# Search among crystals that contain gallium for a target volume per atom

A crystal with a volume per atom of 17.505 Å³, to within 0.600 Å³, is to be found among 16 crystals that contain gallium. Each candidate is calculated in turn with PET-MAD-S 1.6 in UPET.

Below, the mean atomic mass, already known for every candidate, is listed.

| candidate | mean atomic mass (u) |
|---|---|
| GaAlN2 (C2/m) | 31.2 |
| HfGaN2F (P-6m2) | 59.0 |
| Y2Sc2GaN5 (I4/mmm) | 40.7 |
| GaAlN2 (Pm) | 31.2 |
| ZnGa (Fmm2) | 67.6 |
| Ga2Pt (P4/mmm) | 111.5 |
| Ga3Sb2As (Cc) | 87.9 |
| GaIn4Sb3N2 (Imm2) | 92.2 |
| ZnAl3Ga4 (Cm) | 53.2 |
| Ga3In3Sb5P (Pm) | 99.5 |
| Al3GaP4 (Cm) | 34.3 |
| Li3Ga2 (R-3m) | 32.1 |
| Sc2GaN3 (Immm) | 33.6 |
| Li2Mg4GaAg (P4/mmm) | 36.1 |
| YAl3Ga2N6 (Cm) | 32.8 |
| LiGa2Rh (Heusler) | 62.3 |

The choice was guided by earlier results for crystals that contain gallium, in which the volume per atom is mostly larger where the mean atomic mass is higher. The search begins with LiGa2Rh, which gives 13.639 Å³. The last value lies below the target. Moving to a higher mean atomic mass, ZnGa (67.6 u) is calculated, and 17.324 Å³ is obtained. The target of 17.505 Å³ is matched within the tolerance by this crystal, and the search was closed after two runs.